Here the question is at which biaxial strain in the (001) plane the volume per atom of BaCaNb2O6 (P4/mmm) comes to 13.473 Å³ (within 0.040 Å³). Calculations with PET-OMat-S in UPET 0.3.1 provide the answer. Runs are available at -4.5, -3, -1.5 and 0 % and at no other settings.

At 0 %, the starting point, the result is 13.783 Å³. The value so far is too high. Since stretching a crystal usually gives it more volume, the next run moved to −3 %, which gave 13.215 Å³. Following a straight line through the two most recent runs, we expect the target around −1.6 %. At −1.5 %, the nearest available setting, we obtain 13.493 Å³. This is close enough to 13.473 Å³ to satisfy the tolerance, and the search stops at this point.